The task is to find which of 11 crystals of space group Cm that contain phosphorus has a shear modulus of 85.04 GPa, within 3.00 GPa. Single-candidate runs with SevenNet-l3i5 in SevenNet 0.13.0 are used. The candidates and their volume per atom, taken from earlier calculations:

| candidate | volume per atom (Å³) |
|---|---|
| AlB5P6 | 12.7 |
| GaIn5SbAs4P | 29.2 |
| Ga5AsP4 | 21.3 |
| TaNbV2P4 | 14.9 |
| AlGa2As2P | 22.6 |
| Ga5InSb3P3 | 25.7 |
| Ga5InSb3AsP2 | 26.3 |
| TaNb2P2C | 14.7 |
| Al5GaPN5 | 12.0 |
| TaNb2VP4 | 15.5 |
| Al6Sb3As2P | 26.5 |

For crystals of space group Cm that contain phosphorus, earlier results indicate that the shear modulus is mostly lower when the volume per atom is larger. This is used to select candidates.

The first candidate is Ga5InSb3AsP2. Its shear modulus comes out as 26.19 GPa. The result is too low. TaNbV2P4, with a smaller volume per atom of 14.9 Å³, follows and gives 78.23 GPa. From the last two results, a linear estimate places the target at a volume per atom of about 13.4 Å³. The candidate nearest to this is AlB5P6, with a volume per atom of 12.7 Å³. It gives 85.23 GPa. This is within the tolerance of the target, so this crystal is the one sought.